### TiWO5 (Pm): solving for the pressure at a wanted density

The aim is the pressure at which TiWO5 (Pm) has a density of 6.121 g/cm³ (tolerance 0.010 g/cm³). Runs were done with MACE-MPA-0 in MACE 0.3.16. The setting can only take the values 0, 2.5, 5 and 7.5 GPa.

The initial calculation at 0 GPa gives 5.926 g/cm³. The value so far is too low. Since pressure raises the density, the next setting to try is 5 GPa, which gives 6.123 g/cm³. This meets the target within the tolerance. Total: two runs. Interpolated between the runs, 6.121 g/cm³ exactly corresponds to about 4.95 GPa.